**Volume per atom of ZrZn4As2P2 (P4/mmm) versus biaxial strain in the (001) plane: search for a target value**

For ZrZn4As2P2 (P4/mmm), the biaxial strain in the (001) plane giving a volume per atom of 20.57 Å³ (within 0.04 Å³) is determined by SevenNet-l3i5 calculations in SevenNet. Only the settings -1, 0, +1 and +2 % are accessible to the calculations.

The first run, at 0 %, gives 20.11 Å³.

The value so far is too low. Since stretching a crystal usually gives it more volume, the next setting is +1 %, which gives 20.35 Å³.

A straight line through the two latest results meets the target near +1.9 %, so +2 % is run next. It gives 20.58 Å³.

With the target of 20.57 Å³ met within tolerance, no further run is needed. The search took three runs.